Task: find the pressure at which the volume per atom of SrTi2GeO6 (P4/mmm) reaches 11.34 Å³, within 0.02 Å³. Each run calculates the volume per atom with PBEsol in CP2K. Calculations can be run at 0, 2, 4 and 6 GPa and at no other settings.

The first run, at 0 GPa, gives 11.69 Å³. With the value too high, the search moves toward 4 GPa because pressure lowers the volume per atom. That run gives 11.46 Å³. Drawing a straight line through the last two runs puts the target at about 6.1 GPa. The run at 6 GPa, nearest to it, gives 11.35 Å³. The tolerance is met, which completes the search after three runs.

The complete list of runs, in chronological order, is as follows.

| pressure (GPa) | volume per atom (Å³) |
|---|---|
| 0 | 11.69 |
| 4 | 11.46 |
| 6 | 11.35 |